We have 14 crystals that contain zirconium and want one whose shear modulus is 127 GPa, give or take 5 GPa. We calculate the shear modulus for one candidate after another with PET-OMat-S in UPET 0.3.1. Earlier calculations already give the formation energy of each candidate, so we list them here.

<table>
<tr><th>candidate</th><th>structure</th><th>formation energy (eV/atom)</th></tr>
<tr><td>Zr3Hf2In</td><td>P-6m2</td><td>-0.07</td></tr>
<tr><td>ZrNbMo2N4</td><td>P2/m</td><td>-0.79</td></tr>
<tr><td>Zr4Al2CN</td><td>P312</td><td>-0.93</td></tr>
<tr><td>Zr4Ni7Ge6</td><td>Im-3m</td><td>-0.63</td></tr>
<tr><td>Zr4ZnPt</td><td>C2/m</td><td>-0.45</td></tr>
<tr><td>Zr2TaMoC4</td><td>C2/m</td><td>-0.65</td></tr>
<tr><td>ZrAgGe</td><td>I4/mmm</td><td>-0.47</td></tr>
<tr><td>Zr2Co2BiSb</td><td>R3m</td><td>-0.59</td></tr>
<tr><td>Zr3HfTiN5</td><td>Imm2</td><td>-1.79</td></tr>
<tr><td>ZrHfAlPd</td><td>F-43m</td><td>-0.21</td></tr>
<tr><td>Zr3CN</td><td>R3m</td><td>-1.15</td></tr>
<tr><td>ZrPd5</td><td>F-43m</td><td>-0.41</td></tr>
<tr><td>Zr3Ti2N5</td><td>Immm</td><td>-1.76</td></tr>
<tr><td>ZrTa3Si2</td><td>Fmm2</td><td>-0.59</td></tr>
</table>

If we look at earlier results for crystals that contain zirconium, a higher formation energy mostly comes with a lower shear modulus. We choose the next candidate with that in mind.

We start with Zr2Co2BiSb, and its shear modulus comes out at 75 GPa. That lands too low. We choose Zr4Al2CN, which has a lower formation energy of -0.93 eV/atom, and get 85 GPa. The result is below the target, so we go for a lower formation energy. With Zr3CN, at -1.15 eV/atom, we get 88 GPa. Too low. We move to a lower formation energy and take Zr3Ti2N5, whose formation energy is -1.76 eV/atom. It gives 136 GPa. Look at what the four runs give us. Together with the search rule, they say the crystal we want has a formation energy between -1.76 eV/atom and -1.15 eV/atom, with 127 GPa as the aim. No candidate we have not tried yet lands in that range, so the search stops here. The nearest value belongs to Zr3Ti2N5, at 136 GPa.